# Candidate search for a given volume per atom among crystals that contain sulfur

Which of 10 crystals that contain sulfur has a volume per atom of 23.4 Å³, within 0.4 Å³? The volume per atom is calculated with SCAN in VASP for one candidate at a time.

Known mean atomic mass for all candidates:

```
candidate           mean atomic mass (u)
La6Ag2SiGeS14 (P3)                    67
LiY3Te2S3 (P-62m)                     69
GeS (rock salt)                       52
MgZnS2 (P-4m2)                        38
Sc2CdS4 (spinel)                      47
SiH2S (P4/mmm)                        16
MgCo2S4 (spinel)                      39
Pb2SeS (P4/mmm)                      131
ScS (rock salt)                       39
SnS2 (Fd-3m)                          61
```

Guide for the choice: in earlier results on crystals that contain sulfur, those with a higher mean atomic mass mostly had a larger volume per atom.

MgCo2S4 is calculated first: 16.5 Å³. Below target. LiY3Te2S3, whose mean atomic mass is higher at 69 u, gives 38.5 Å³. Linear estimate: target at mean atomic mass ≈ 48 u. The closest remaining candidate, Sc2CdS4 at 47 u, gives 22.3 Å³. The last two results, joined by a straight line, place the target near a mean atomic mass of 48 u. GeS, with 52 u, is closest of those left. Result: 19.6 Å³. GeS moves the value away from the target. The rule of thumb fails here, and mean atomic mass is not the only factor. The search continues. As the result is below the target, the next candidate should have a higher mean atomic mass. La6Ag2SiGeS14, at 67 u, comes out at 23.1 Å³. This crystal matches the target of 23.4 Å³. The search ends after five runs.